The task is to find, among 8 crystals that contain aluminium, one whose formation energy equals −0.252 eV/atom to within 0.020 eV/atom. Candidates are calculated one after another with PBEsol, using CP2K.

Each candidate's volume per atom is known from earlier work of this kind and is shown in the following table.

\begin{tabular}{lrr}
\hline
candidate & structure & volume per atom (Å³) \\
\hline
TaAl3 & I4/mmm & 15.7 \\
Al4PN3 & P-43m & 12.8 \\
ScAl2InSe6 & R3 & 22.9 \\
Al5Ni3CuRu & P4mm & 12.4 \\
Al4SbAsP2 & Pmm2 & 23.5 \\
Al3InSbAsP2 & Pmm2 & 24.8 \\
Al5CuIr & Cm & 15.1 \\
Al8In2Sb5P5 & Cm & 25.9 \\
\hline
\end{tabular}

The choice of candidates is guided by a trend seen in earlier results for crystals that contain aluminium, in which a larger volume per atom is mostly accompanied by a higher formation energy. Beginning with Al3InSbAsP2, the formation energy is found to be −0.330 eV/atom. Since the value is too low, the next candidate should have a larger volume per atom. Al8In2Sb5P5, with 25.9 Å³, gives −0.245 eV/atom. With this value close to −0.252 eV/atom, the search has found its crystal after two runs.